**Which biaxial strain in the (100) plane gives Fe3Co2Pd5 (C2/m) the wanted density**

For Fe3Co2Pd5 (C2/m), the biaxial strain in the (100) plane giving a density of 10.325 g/cm³ within 0.010 g/cm³ is sought by calculation (EAM, LAMMPS). Only the following settings are open for runs: -0.8, 0, +0.8 and +1.6 %.

Starting at 0 %, the result is 10.234 g/cm³. With the value too low, -0.8 % is taken next, since stretching a crystal usually lowers its density. Obtained: 10.320 g/cm³. That meets the target 10.325 g/cm³ within tolerance. Search stopped after two runs.